# Selection among crystals of space group P2_1/c by minimum direct gap

To identify which of 12 crystals of space group P2_1/c has a minimum direct gap of 2.31 eV within 0.10 eV, we compute the minimum direct gap of individual candidates sequentially with PBEsol in CP2K.

Previously calculated values of the volume per atom are available for all candidates and are reported in the table that follows.

```
candidate,volume per atom (Å³)
CaBiO3,14.807
ZrGeO4,11.249
HfSnO4,12.505
ZrHfO4,12.551
KSb,38.408
ZrSe2,22.820
Ca2GeO4,14.341
HfGeO4,10.982
SrBiO3,15.933
TiGeO4,10.106
CaMgTe4,32.455
ScTaO4,11.721
```

Among crystals of space group P2_1/c, previous calculations indicate that a larger volume per atom generally accompanies a smaller minimum direct gap, and the selection is made accordingly.

We begin with SrBiO3, for which the minimum direct gap comes out as 0.86 eV. This result is too low, so a crystal with a smaller volume per atom is chosen next: HfGeO4, with a volume per atom of 10.982 Å³. It gives 2.34 eV. Its result meets the target of 2.31 eV, so this is the crystal that was looked for.